**Finding the pressure that gives MnCuO2 (P-1) a chosen lattice parameter c**

The question here is at which pressure the lattice parameter c of MnCuO2 (P-1) reaches 5.831 Å, within 0.003 Å. We answer it with calculations using CHGNet 0.3.0 in the chgnet package. Results can be looked up for the settings 0, 1.5, 3 and 4.5 GPa, but not for any intermediate setting.

Starting at 0 GPa, we obtain 5.884 Å. At this point the result is too high. It is known that pressure usually shortens the lattice parameters. The search therefore continues with 3 GPa, and the value becomes 5.854 Å. Drawing a straight line through the last two results, we expect the target at about 5.3 GPa. The run at 4.5 GPa, the nearest setting we can use, gives 5.832 Å. This meets the target within the tolerance. In total the search took three runs.

The table below lists every run described above, in the order in which it was made.

| pressure (GPa) | c (Å) |
|---|---|
| 0 | 5.884 |
| 3 | 5.854 |
| 4.5 | 5.832 |